# Screening crystals with the half-Heusler structure for their maximum atomic spin moment

Among 10 crystals with the half-Heusler structure, which one has a maximum atomic spin moment of 4.206 μB to within 0.100 μB? We calculate the maximum atomic spin moment with PBE in VASP, taking one candidate at a time.

The following table gives the mean nearest-neighbour distance for each candidate. All values come from earlier calculations.

```json
[
  {"candidate": "MnPtAs", "mean nearest-neighbour distance (Å)": 2.6021},
  {"candidate": "MnAuSb", "mean nearest-neighbour distance (Å)": 2.7910},
  {"candidate": "NiCuPt", "mean nearest-neighbour distance (Å)": 2.4428},
  {"candidate": "MoSO", "mean nearest-neighbour distance (Å)": 2.3934},
  {"candidate": "CoMoSi", "mean nearest-neighbour distance (Å)": 2.4015},
  {"candidate": "MnAuSn", "mean nearest-neighbour distance (Å)": 2.7587},
  {"candidate": "ErPtBi", "mean nearest-neighbour distance (Å)": 2.9355},
  {"candidate": "TiFeSb", "mean nearest-neighbour distance (Å)": 2.5803},
  {"candidate": "HfVSi", "mean nearest-neighbour distance (Å)": 2.6669},
  {"candidate": "MnPtSi", "mean nearest-neighbour distance (Å)": 2.5149}
]
```

We know from earlier results that, within crystals with the half-Heusler structure, a larger mean nearest-neighbour distance usually comes with a larger maximum atomic spin moment, and we let this guide the choice.

For MoSO, the first candidate, the calculation yields 1.767 μB.

This is too low, so the next candidate should have a larger mean nearest-neighbour distance. We take MnAuSn, with a mean nearest-neighbour distance of 2.7587 Å, and obtain 3.993 μB.

Drawing a straight line through the last two results, we expect the target near a mean nearest-neighbour distance of 2.7937 Å. The closest remaining candidate is MnAuSb (2.7910 Å), which yields 4.151 μB.

This crystal therefore meets the target of 4.206 μB within the tolerance, and the search ends after three runs.